Finding the share of Cu replaced by Ag at which Mg3Cu5 (C222) reaches a chosen volume per atom

Calculations with PBEsol in VASP 6.6.1 are used to find out which share of Cu replaced by Ag brings the volume per atom of Mg3Cu5 (C222) to 17.01 Å³, to within 0.10 Å³. Calculations can only be carried out at the following settings: 0, 40, 60, 80 and 100 %.

A first run is made at 40 %, and it gives 15.29 Å³.

The value is below the target. Since a single run does not show the direction, a second run at 60 % is needed, and it gives 15.94 Å³.

The last two results suggest, using a straight line, that the target lies at about 93 %. The run at 100 %, the nearest available setting, gives 17.31 Å³.

With the target between the results for 60 % and 100 %, the setting 80 % is tried next. It gives 16.62 Å³.

Between 80 % and 100 % there are no further settings to try, and the target of 17.01 Å³ lies between their results without either being within the tolerance. The closest result is 17.31 Å³, obtained with 100 %. A straight line between the two points crosses the target at about 91 %.